Using LDA in VASP, we calculate the formation energy of 13 crystals that contain silicon one after the other until one of them comes within 0.1000 eV/atom of -2.4881 eV/atom. The table below gives the volume per atom for each candidate, taken from earlier calculations.

\begin{tabular}{lr}
\hline
candidate & volume per atom (Å³) \\
\hline
CoNiSi4 (R-3m) & 12.451 \\
SrSiCO (P3m1) & 16.564 \\
TiSi2 (fluorite) & 16.574 \\
Sc2TiSiO7 (Cm) & 11.914 \\
SiGe5N8 (I-4) & 10.795 \\
SiGeO4 (I-4m2) & 9.508 \\
TiRuSi2 (P4/mmm) & 13.088 \\
Mg4SiGe3N8 (P1) & 11.228 \\
Si7GeSnC7 (R3m) & 11.942 \\
HfTi3Si4 (P2\_1/m) & 14.799 \\
SiSn (rock salt) & 21.555 \\
TiSiC2 (P6\_3mc) & 11.375 \\
ZrSi2Ge2C (Imm2) & 18.775 \\
\hline
\end{tabular}

Among crystals that contain silicon, a larger volume per atom mostly goes with a higher formation energy, according to earlier results. This guided which candidate to try next.

Our first candidate, Si7GeSnC7, gives a formation energy of 0.2163 eV/atom. The result is above the target. We therefore pick SiGeO4, whose volume per atom is smaller at 9.508 Å³, and obtain -2.4929 eV/atom. Since this crystal meets the target, we stop here.